## Finding the share of P replaced by As that gives GaP (zinc blende) a chosen band gap

Using PBE in VASP 6.6.1, we look for the share of P replaced by As that brings the band gap of GaP (zinc blende) to 0.475 eV, within 0.070 eV. Any answer must be taken from the settings that can actually be run, which are 0, 25, 50, 75 and 100 %.

At 0 %, the first value obtained is 1.584 eV. The first setting tried sits at the edge of the range, and the result was too high. Only settings on one side are left to try. 50 % comes next and yields 0.806 eV. The linear estimate based on the last two results is about 71 %, so the next run is at 75 %, the nearest available setting. It gives 0.481 eV. That is within the tolerance, and the search is complete.